**Control of volume per atom in NiCu4AgSn2 (Amm2) by biaxial strain in the (100) plane**

We determine the biaxial strain in the (100) plane at which the volume per atom of NiCu4AgSn2 (Amm2) reaches 14.46 Å³ to within 0.01 Å³, using PBEsol calculations in VASP. The search is restricted to the discrete settings -0.5, 0, +0.5 and +1 %.

Starting at 0 %, we obtain 14.33 Å³. The result to date is too low. It is established that stretching a crystal usually gives it more volume, so the search continues with +0.5 %, for which a value of 14.40 Å³ is obtained. A linear estimate from the two latest runs gives approximately +0.93 %. Running at the nearest available setting, +1 %, yields 14.47 Å³. As this matches 14.46 Å³ within the tolerance, the procedure is complete after three runs.